The task is to find which of 14 crystals that contain tellurium has an elastic constant C13 of 65.21 GPa, within 1.00 GPa. The elastic constant C13 is calculated with Stillinger-Weber in LAMMPS 22 Jul 2025, one candidate at a time.

The table below lists the mean nearest-neighbour distance of each candidate, as known from earlier calculations.

| candidate | mean nearest-neighbour distance (Å) |
|---|---|
| Zn5TeSe2S2 (I-4m2) | 2.44 |
| Zn2TeSe (I-42d) | 2.52 |
| Zn5HgTe5Se (P3m1) | 2.61 |
| Zn5CdTe3Se3 (P3m1) | 2.53 |
| HgCdTe2 (P6_3mc) | 2.80 |
| Zn6TeSeS4 (P3m1) | 2.39 |
| Zn4TeSe3 (R3m) | 2.48 |
| Cd4Te2SeS (R3m) | 2.64 |
| Zn3Cd2Te4Se (R3m) | 2.64 |
| Cd5HgTeSe5 (P3m1) | 2.63 |
| Cd2Hg6Te6SeS (R3m) | 2.68 |
| Zn6TeSe5 (R3) | 2.48 |
| Zn2CdHgTe4 (R3m) | 2.69 |
| Cd3Te2S (P3m1) | 2.66 |

Among crystals that contain tellurium, a larger mean nearest-neighbour distance has mostly gone together with a lower elastic constant C13 in earlier results, and the search makes use of this.

First we calculate Cd2Hg6Te6SeS, which gives 31.81 GPa.

The value falls short, so we pick Zn6TeSeS4, whose mean nearest-neighbour distance is smaller at 2.39 Å. It yields 67.20 GPa.

A linear estimate from the last two results places the target near a mean nearest-neighbour distance of 2.41 Å. The closest candidate left is Zn5TeSe2S2, with 2.44 Å. It yields 65.07 GPa.

The result meets the target of 65.21 GPa within the tolerance, and this crystal is the one sought.